Which of 11 silicon-doped crystals that contain bismuth has a substitution energy of 0.809 eV, within 0.100 eV? The substitution energy is calculated with PBEsol in VASP, one candidate at a time. Values of change in volume per atom from earlier calculations are available for all candidates and are shown in the following table.

| candidate | crystal structure | defect | change in volume (%) |
|---|---|---|---|
| Ga2InBi2Sb | P3m1 | Si-doped, cell of 24 atoms | 0.47 |
| AlFeBi2O6 | R3 | Si-doped, cell of 40 atoms | −0.57 |
| Ca4BiAs | I4mm | Si-doped, cell of 30 atoms | −0.07 |
| LuNiBi | I-4m2 | Si-doped, −1% biaxial strain in the (001) plane, cell of 24 atoms | −0.97 |
| B3BiSbAs | P3m1 | Si-doped, cell of 24 atoms | −0.71 |
| Nb6BiSb | Pm-3 | Si-doped, cell of 32 atoms | −1.07 |
| BiVO4 | I4_1/amd | Si-doped, cell of 36 atoms | −2.00 |
| AlInBi2 | P-4m2 | Si-doped, cell of 32 atoms | 0.18 |
| PtBiSb | R3 | Si-doped, cell of 24 atoms | −1.61 |
| ScRuBi2O6 | R3 | Si-doped, cell of 30 atoms | −3.01 |
| TaBiSN2 | P-6m2 | Si-doped, cell of 30 atoms | −1.75 |

Among silicon-doped crystals that contain bismuth, a larger change in volume per atom has mostly gone with a higher substitution energy in earlier results, and the search uses this as a guide.

The first candidate is Si-doped Ga2InBi2Sb, with a substitution energy of 0.927 eV.

That is too high, so a crystal with a smaller change in volume per atom comes next: Si-doped AlInBi2, with a change in volume per atom of 0.18 %. It gives 0.743 eV.

The search therefore ends: this is the crystal sought.